The question is which of 11 crystals of space group P1 that contain tin has a band gap of 0.354 eV, within 0.080 eV. We calculate the band gap with PBEsol in VASP 6.6.1, one candidate at a time. Below are the values of formation energy for all candidates, as obtained in earlier calculations.

| candidate | formation energy (eV/atom) |
|---|---|
| Hg2GeSnBi3P | 0.131 |
| Zn4SiGe2SnN8 | -0.412 |
| Si8GeSn | 0.041 |
| SiSnSe2S2 | -0.426 |
| Cd2GeSnAsP3 | -0.077 |
| Hg2GeSnSb3P | 0.074 |
| TiSiGeSnO8 | -2.239 |
| Si3Ge2Sn2PbC4 | 0.616 |
| Si8Ge3Sn | 0.037 |
| Si2SnS2O4 | -1.783 |
| Si3Sn3C4 | 0.566 |

A useful guide comes from earlier results for crystals of space group P1 that contain tin: where the formation energy is higher, the band gap is mostly smaller.

For the first candidate, Si3Ge2Sn2PbC4, the result is 0.000 eV. Too low. We therefore moved to a lower formation energy and took Hg2GeSnBi3P, with 0.131 eV/atom. It yields 0.000 eV. That is too low, so the next candidate should have a lower formation energy. We chose Si8Ge3Sn, whose formation energy is 0.037 eV/atom, and it gives 0.354 eV. With this value inside the tolerance, the search is complete and this crystal is the answer.